The search seeks, among 12 crystals of space group C2, one with a minimum direct gap of 6.5 eV to within 0.2 eV, calculating each candidate in turn with WC in SIESTA 5.4.2. Before these calculations, the structures were relaxed with PBEsol. The mean atomic mass of each candidate is already known:

```
candidate   mean atomic mass (u)
Ge2CO6                        28
Sn2Se3S                       84
Si3Ge2SnN8                    33
TiSiO4                        23
Si2Se3S                       54
LuScSi2O7                     35
SiO2                          20
Si3Ge3N8                      30
AlGa2As2P                     58
LaYNb2O8                      45
Ge2Se3S                       69
Hf3GeO8                       61
```

Among crystals of space group C2, a higher mean atomic mass has mostly gone with a smaller minimum direct gap in earlier results. The choice of candidates follows this rule.

Starting with Si2Se3S, the result is 2.5 eV. Too low, so the search turns to a lower mean atomic mass, choosing SiO2 (20 u), which gives 6.4 eV. The search ends here, as this crystal fulfils the requirement.